**Dependence of the surface energy of WSiGe (Cmcm) on thickness of a film with (010) faces**

The aim was to find the thickness of a film with (010) faces at which the surface energy of WSiGe (Cmcm) reached 1.855 J/m², within 0.010 J/m². This was determined by calculations with PBE in GPAW 26.7.0. Runs were possible only at the following settings: 4, 8.1, 12.1 and 16.1 Å.

The initial setting was 8.1 Å, for which 1.801 J/m² was obtained. This was lower than the target. A single result did not show in which direction to move, so the calculation was repeated at 16.1 Å, which gave 1.855 J/m². As this was within the tolerance, the search stopped at that point.